## Search among crystals of space group R3m for a target volume per atom

This search goes through 11 crystals of space group R3m to find a volume per atom of 23.7 Å³ within 0.8 Å³. The calculations use rev-vdW-DF2 in VASP, one candidate at a time.

The mean atomic mass is available for all candidates and appears in the following table.

```json
[
  {"candidate": "GaGe3BiTe6", "mean atomic mass (u)": 114.7},
  {"candidate": "Si4GeSnC4", "mean atomic mass (u)": 35.2},
  {"candidate": "Sn2Bi2Te5", "mean atomic mass (u)": 143.7},
  {"candidate": "GaInS2", "mean atomic mass (u)": 62.2},
  {"candidate": "ScAlIn2N4", "mean atomic mass (u)": 44.7},
  {"candidate": "InSbTe2Se", "mean atomic mass (u)": 114.2},
  {"candidate": "TiPbSe3", "mean atomic mass (u)": 98.4},
  {"candidate": "ScGe2BiS5", "mean atomic mass (u)": 62.2},
  {"candidate": "CaRuN2", "mean atomic mass (u)": 42.3},
  {"candidate": "AlGaO3", "mean atomic mass (u)": 28.9},
  {"candidate": "Bi4Te3S3", "mean atomic mass (u)": 131.5}
]
```

The choice of candidates is guided by earlier results for crystals of space group R3m. In these, the volume per atom is mostly larger when the mean atomic mass is higher. Candidate 1 is Sn2Bi2Te5. Its volume per atom is 34.4 Å³. The value lies above the target. The next choice is TiPbSe3, with a lower mean atomic mass of 98.4 u. It gives 24.9 Å³. This result is too high, so the next candidate should have a lower mean atomic mass. It is GaInS2, with a mean atomic mass of 62.2 u, and gives 24.0 Å³. The result agrees with the target of 23.7 Å³ within the tolerance. This crystal is the one looked for.